Question: which of 8 crystals of two elements has a minimum direct gap of 2.317 eV, within 0.200 eV? The minimum direct gap is calculated with PBE0 in VASP, one candidate at a time. Structures come from an earlier relaxation with PBEsol.

The table gives the known mean atomic mass for every candidate.

```
candidate        mean atomic mass (u)
HgS (P6_3mc)                      116
CdS (P6_3mc)                       72
Zr3N4 (I-43d)                      47
GeO2 (P3_121)                      35
Mg3P2 (P-3m1)                      27
SiO2 (P3_121)                      20
ZnS (P6_3mc)                       49
ZrO2 (P4_2/nmc)                    41
```

Since a higher mean atomic mass has mostly meant a smaller minimum direct gap for crystals of two elements in earlier results, the next candidate is picked by its mean atomic mass.

The first candidate, SiO2, gives 8.727 eV.

The result is too high. Next comes HgS, whose mean atomic mass is higher (116 u). It gives 1.164 eV.

The result is too low. Next comes CdS, whose mean atomic mass is lower (72 u). It gives 2.933 eV.

Outcome: none. By the search rule and the results so far, the mean atomic mass should lie between 72 u and 116 u. No remaining candidate has a mean atomic mass in that interval. The nearest value came from CdS (2.933 eV).